The question is which of 10 crystals of three elements has a Young's modulus of 103 GPa, within 9 GPa. I calculate the Young's modulus for one candidate at a time with MACE-MPA-0 in MACE 0.3.16. For each candidate the volume per atom is available from earlier calculations and is listed here.

```
candidate  structure  volume per atom (Å³)
AlInSe3         C2/m                 25.24
Al4CuRh       P4/mmm                 16.61
NbGaCo2       P4/mmm                 13.15
Co3Ni3N2        P312                  9.52
Al4As3P           Pc                 22.66
Si4SnC5        I-4m2                 11.56
ZrMnF6         Fm-3m                 18.28
TiTaN2          Imm2                 10.34
Zr2HfS3          R32                 17.50
Cu4PdSn           C2                 14.14
```

I guide the choice by a trend seen in earlier results for crystals of three elements: those with a larger volume per atom mostly have a lower Young's modulus.

I start with TiTaN2. Its Young's modulus comes out as 386 GPa. Too high. The next candidate has a larger volume per atom: Al4As3P (22.66 Å³). The result is 98 GPa. With this crystal the target is met, and I end the search after two runs.